Search over pressure for a target band gap in BaZrAl2O6 (P4/mmm)

This entry tracks a search over pressure for BaZrAl2O6 (P4/mmm). The target is a band gap of 1.66 eV within 0.01 eV, and each run uses PBEsol in SIESTA. Of all possible settings, only 0, 5, 10 and 20 GPa can be used in a run.

At 0 GPa, the first calculation returns 1.64 eV. Undershoot on run one, taken at the limit of the settings. Moving inward to 5 GPa, the value is 1.66 eV. That is within tolerance, so the search stops here.